This search finds the biaxial strain in the (001) plane for which NiPtSi2 (Pm) reaches an in-plane stress of 2.7 GPa, with a tolerance of 0.3 GPa. Runs use SevenNet-l3i5 in SevenNet. Only the following settings are available for runs: -1.6, -0.8, +0.8 and +1.6 %.

Starting at +0.8 % gives 1.4 GPa. The value is too low. Since more stretching needs more tensile stress, the next run uses +1.6 %, which gives 2.6 GPa. The result lies within the tolerance, and no further runs are needed.